At which strain along [100] under uniaxial stress does the band gap of Ge4PbO9 (C2) reach 3.65 eV, to within 0.01 eV? Calculations with PBEsol in SIESTA 5.4.2 answer the question. The atomic positions and cell shapes were taken from r2SCAN relaxations done beforehand. The available runs cover 0, +1.2, +2.4 and +3.6 % and nothing in between.

The search opens at 0 %, where the result is 3.67 eV.

The search began at one boundary of the settings, where the value proved too high. Moving to the only side left, it tries +1.2 % and finds 3.65 eV.

This result falls inside the tolerance, and the search stops here.